Target: a volume per atom of 10.43 Å³ for SiC (P3m1), within 0.01 Å³, set by biaxial strain in the (0001) plane. Runs use r2SCAN in the unnamed code. Runs can be performed at -0.5, 0, +0.5 and +1 % and at no other setting.

A first run at 0 % yields 10.33 Å³. With the value too low and given that stretching a crystal usually gives it more volume, the next run uses +1 %. It gives 10.52 Å³.

By a straight line through the last two results, the target lies at about +0.53 %. Run at the nearest setting, +0.5 %: 10.43 Å³. The target 10.43 Å³ is met within the tolerance, which ends the search after three runs.